# Tuning the lattice parameter c of NbW2Mo (Pm) by pressure

The question is at which pressure the lattice parameter c of NbW2Mo (Pm) reaches 5.2723 Å, within 0.0020 Å. I answer it with r2SCAN calculations in VASP 6.6.1. I can run the calculations only at the following settings: 0, 2, 4 and 6 GPa.

The first run, at 0 GPa, gives 5.3102 Å.
The result so far is too high. Since pressure usually shortens the lattice parameters, I move to 4 GPa, which gives 5.2844 Å.
A straight line through the last two runs reaches the target at about 5.9 GPa. The nearest available setting is 6 GPa, which gives 5.2721 Å.
That meets the target of 5.2723 Å within the tolerance, and the search ends after three runs.